Find, with PET-MAD-S 1.6 in UPET, the biaxial strain in the (001) plane that gives Cu3AuSn4 (C2/m) a volume per atom of 19.46 Å³ within 0.02 Å³. Only the settings -2.25, -1.5, -0.75 and 0 % are available for runs.

At 0 %: 19.76 Å³.

Because stretching a crystal usually gives it more volume, a value that is too high calls for -1.5 %. Result: 19.46 Å³. This is within the tolerance of the target, so the search ends.